Finding the strain along [001] under uniaxial stress that gives HfC (rock salt) the wanted transverse strain

The task here is to find the strain along [001] under uniaxial stress at which HfC (rock salt) has a transverse strain of -0.47 %, allowing 0.05 % either way. The calculations use PBE in VASP 6.6.1. I can only run the calculation at the following settings: -3, -1.5, +1.5 and +3 %.

At -3 % the calculation gives 0.54 %. My result is too high at this point. Since a crystal that is stretched in one direction usually shrinks across it, the next setting should be -1.5 %. It gives 0.27 %. Fitting a straight line through the two latest runs, I estimate +2.6 %. At +3 %, the closest setting available, the value is -0.49 %. This result lies within the tolerance of the target value, so no further run is needed.